## Screening crystals that contain platinum for a target maximum zone-centre phonon frequency without LO shift

The task is to find, among 11 crystals that contain platinum, one with a maximum zone-centre phonon frequency without LO shift of 2394.6 cm⁻¹ to within 10.0 cm⁻¹. I run PET-MAD-S 1.6 in UPET for one candidate after another. Below, each candidate is listed with its mean atomic mass, which I already have.

| candidate | mean atomic mass (u) |
|---|---|
| LaPt2Sn (P4/mmm) | 162 |
| Pt9Mo (P-6m2) | 185 |
| Cs2PtH3F3 (Fmm2) | 58 |
| ZnAu5Pt6 (P-6m2) | 185 |
| CuPt (R-3m) | 129 |
| Nb6PtRh (P4/mmm) | 107 |
| PtSn (NiAs type) | 157 |
| PtS (P4_2/mmc) | 114 |
| HfPtSi (half-Heusler) | 134 |
| Pt4Te3SeS4 (R3m) | 114 |
| KPtF3 (cubic perovskite) | 58 |

The choice follows what earlier results show for crystals that contain platinum, namely that the maximum zone-centre phonon frequency without LO shift tends to fall as the mean atomic mass rises.

First I calculate LaPt2Sn and get 145.4 cm⁻¹. The result is below the target. Next is Cs2PtH3F3, with a lower mean atomic mass of 58 u, which gives 2390.2 cm⁻¹. That matches the target of 2394.6 cm⁻¹ within the tolerance, and I stop after two runs.